We look for a crystal with a minimum direct gap of 5.5 eV, within 0.2 eV. There are 9 crystals that contain oxygen to choose from. Each candidate is calculated on its own, with PBE+D3(BJ) in VASP. We did not relax the structures with the same method. The relaxation was done before, with LDA. The table below lists the known mean atomic mass of each candidate.

```
candidate         mean atomic mass (u)
MgSiO3 (R-3)                      20.1
MgZn3O4 (C2/m)                    35.6
Na2SO4 (Fddd)                     20.3
CaZnO2 (P-4m2)                    34.4
Zn3SnO4 (C2/m)                    47.4
MgZnO2 (P-4m2)                    30.4
Al2O3 (C2/m)                      20.4
KNO3 (Pnma)                       20.2
Mg2ZnCdO4 (P3m1)                  36.3
```

For crystals that contain oxygen, earlier results show that a higher mean atomic mass mostly goes with a smaller minimum direct gap. We use this to pick the next candidate.

The search begins with Al2O3, which gives 5.2 eV. The result is too low, so we go to a lower mean atomic mass. The next candidate is MgSiO3 (mean atomic mass 20.1 u). We get 6.6 eV. The result is too high. Next comes a crystal with a higher mean atomic mass. We take Na2SO4 (20.3 u) and get 5.5 eV. The search ends here, after three runs. This is the crystal we looked for.